## Crystals that contain gallium screened for a target minimum direct gap

From a set of 10 crystals that contain gallium, a crystal with a minimum direct gap of 2.28 eV (tolerance 0.06 eV) is sought. The calculations are carried out with PBE in VASP 6.6.1, for one candidate at a time. For each candidate, the mean nearest-neighbour distance is available from earlier work and appears in the table below.

```json
[
  {"candidate": "ZnGa2Se4", "structure": "I-4", "mean nearest-neighbour distance (Å)": 2.462},
  {"candidate": "AlGa2P3", "structure": "C222", "mean nearest-neighbour distance (Å)": 2.381},
  {"candidate": "Al3GaB2P6", "structure": "Cm", "mean nearest-neighbour distance (Å)": 2.151},
  {"candidate": "AlGa2P3", "structure": "Cm", "mean nearest-neighbour distance (Å)": 2.381},
  {"candidate": "ScAl2GaSb4", "structure": "Cm", "mean nearest-neighbour distance (Å)": 2.716},
  {"candidate": "Ga2O3", "structure": "Pbcn", "mean nearest-neighbour distance (Å)": 1.965},
  {"candidate": "Ga3InN4", "structure": "Cm", "mean nearest-neighbour distance (Å)": 1.990},
  {"candidate": "GaN", "structure": "NiAs type", "mean nearest-neighbour distance (Å)": 2.155},
  {"candidate": "GaInAsP", "structure": "I2_12_12_1", "mean nearest-neighbour distance (Å)": 2.479},
  {"candidate": "Al2GaB2N5", "structure": "R3m", "mean nearest-neighbour distance (Å)": 1.713}
]
```

The search is guided by earlier results for crystals that contain gallium: in these, a larger mean nearest-neighbour distance is mostly accompanied by a smaller minimum direct gap.

The first candidate is AlGa2P3 (C222), whose minimum direct gap comes out as 1.71 eV.

Too low. The search turns to GaN, whose mean nearest-neighbour distance of 2.155 Å is smaller, and finds 1.32 eV.

The result for GaN runs against the expected trend, moving away from the target. The mean nearest-neighbour distance therefore offers only partial guidance, and the search continues. With the value too low, Al2GaB2N5 is chosen next for its smaller mean nearest-neighbour distance of 1.713 Å. The calculation returns 3.40 eV.

From the last two results, a linear estimate suggests a mean nearest-neighbour distance of about 1.951 Å. The nearest candidate still available is Ga2O3, with a mean nearest-neighbour distance of 1.965 Å. It returns 2.26 eV.

The result is within the tolerance, and the search ends with this crystal.